**Locating a crystal with a set minimum direct gap among crystals that contain scandium**

Of 9 crystals that contain scandium, which reaches a minimum direct gap of 1.4 eV, within 0.1 eV? Calculations with PW91 in SIESTA 5.4.2 answer this, one candidate at a time. Earlier calculations give the formation energy for each candidate, as follows.

\begin{tabular}{lr}
\hline
candidate & formation energy (eV/atom) \\
\hline
ScGaSb2 (P3m1) & -0.2866 \\
ScGaN2 (P3m1) & -1.2438 \\
ScZnTlO4 (R3m) & -2.0411 \\
ScAlSb2O6 (C2/m) & -2.0557 \\
ScInO3 (P6\_3/mmc) & -2.5943 \\
ScGaAs2 (P3m1) & -0.6149 \\
ScAuO2 (R-3m) & -2.3646 \\
LaScO3 (R-3c) & -3.6249 \\
ScGaP2 (P3m1) & -0.6853 \\
\hline
\end{tabular}

The choice is guided by earlier results for crystals that contain scandium: a higher formation energy usually comes with a smaller minimum direct gap.

Starting with ScAuO2 gives a minimum direct gap of 2.2 eV.

The value lies above the target, so ScGaN2 is chosen for its higher formation energy, −1.2438 eV/atom. It yields 2.2 eV.

Too high. Next is a crystal with a higher formation energy: ScGaSb2, at −0.2866 eV/atom. It gives 0.4 eV.

Following a linear estimate, the target should lie at a formation energy of about −0.8184 eV/atom. No remaining crystal is closer to this than ScGaP2, at −0.6853 eV/atom. Its result is 1.4 eV.

The result is within the tolerance. This crystal is the one sought, found after four runs.